### Screening crystals that contain phosphorus for a given minimum optical phonon frequency

Aim: among 14 crystals that contain phosphorus, find one with a minimum optical phonon frequency of 34 cm⁻¹ (tolerance 2 cm⁻¹). Each candidate is calculated in turn with PBEsol+D3(BJ), using SIESTA 5.4.2.

From previous calculations, the mean nearest-neighbour distance of each candidate is as follows.

| candidate | structure | mean nearest-neighbour distance (Å) |
|---|---|---|
| InBSbP | R3m | 2.19 |
| Al2PN | P3m1 | 2.02 |
| Al5As2P3 | I-4m2 | 2.39 |
| Al3P2N | P3m1 | 2.13 |
| Al3As2P | Imm2 | 2.39 |
| In3AsPN | Imm2 | 2.39 |
| Zn2PBr | P3m1 | 2.35 |
| Al2AsP | R3m | 2.38 |
| AlIn5P6 | P3m1 | 2.49 |
| In2PBr | Pmn2_1 | 2.64 |
| GaBSbP | R3m | 2.13 |
| In3BP4 | P-43m | 2.23 |
| Ga3AsPN | Imm2 | 2.20 |
| Ga2AsP | R3m | 2.37 |

In earlier results for crystals that contain phosphorus, a lower minimum optical phonon frequency was mostly found together with a larger mean nearest-neighbour distance. This steers the choice.

The first crystal calculated is Al2AsP, giving 81 cm⁻¹.

Since the last result is too high, tried In2PBr (a larger mean nearest-neighbour distance, 2.64 Å) and got 34 cm⁻¹.

This is the crystal sought (target 34 cm⁻¹). Search stopped after two runs.